Consider 10 films that contain selenium. Using LDA in SIESTA 5.4.2, we calculate the ionisation energy candidate by candidate until one reaches 4.590 eV within 0.050 eV. We start from structures that had already been relaxed with PBE. From earlier calculations we have the band gap for each candidate. These values are shown below.

| candidate | crystal structure | film | band gap (eV) |
|---|---|---|---|
| SnPbSeS(11-20) | R3m | 10.7 Å | 0.59 |
| ZnHg2SeS2(11-20) | P3m1 | 8.3 Å | 1.18 |
| Cd2SeS(11-20) | P3m1 | 8.6 Å | 1.71 |
| NaBiSe2(001) | Fd-3m | 15.1 Å | 1.32 |
| K2Au2GeSe4(010) | Fddd | 7.0 Å | 1.86 |
| Zn5TeSe4(100) | I-4m2 | 4.1 Å | 2.24 |
| Zn2TeSe(11-20) | – | 8 Å, Te at the surface | 2.25 |
| PtTeSe(11-20) | P3m1 | 3.9 Å | 0.57 |
| Y2Al2SeO5(11-20) | – | 11 Å, Se at the surface | 2.56 |
| ZnSe(10-10) | wurtzite | 3.5 Å | 2.50 |

Among films that contain selenium, earlier results show that a larger band gap mostly goes with a higher ionisation energy. This trend helps us decide which candidate to try next.

For Y2Al2SeO5(11-20), our first candidate, the result is 7.066 eV. This is too high, so we turn to a crystal with a smaller band gap: SnPbSeS(11-20), whose band gap is 0.59 eV. It gives 4.604 eV. This crystal is therefore the one we were looking for.